We searched 11 crystals that contain tellurium for one with a mean nearest-neighbour distance of 2.740 Å, within 0.020 Å, calculating the mean nearest-neighbour distance of each candidate in turn with vdW-DF-C09 in SIESTA 5.4.2. The mean atomic mass of each candidate was already known and is listed below.

```
candidate           mean atomic mass (u)
Sn2TeS3 (P3m1)                        77
WTe2 (P6_3/mmc)                      146
Mg4Zn2Te3S3 (Cm)                      59
Cd3TeSe2 (I-4m2)                     104
W2TeSe2S (P3m1)                      114
Cd5Te4S (I4/mmm)                     110
Zr2TeSe2S (Cm)                        83
Sc2Ge2Te4S (R3m)                      86
Cd3Te2Se (P-3m1)                     112
Ge2Bi2Te4S (R3m)                     123
ZnCu2GeTe2Se2 (P1)                    85
```

Previous results for crystals that contain tellurium pointed to a larger mean nearest-neighbour distance in those with a higher mean atomic mass, and this served as the guide for the search.

1. The first candidate was Zr2TeSe2S, whose mean nearest-neighbour distance came out at 2.649 Å.
2. With the result too low, we chose Cd3TeSe2, whose mean atomic mass of 104 u was higher. Its calculation gave 2.683 Å.
3. A linear estimate from the last two results placed the target near a mean atomic mass of 139 u. The closest remaining candidate was WTe2 (146 u), which gave 2.746 Å.

This was the crystal in question, found after three runs.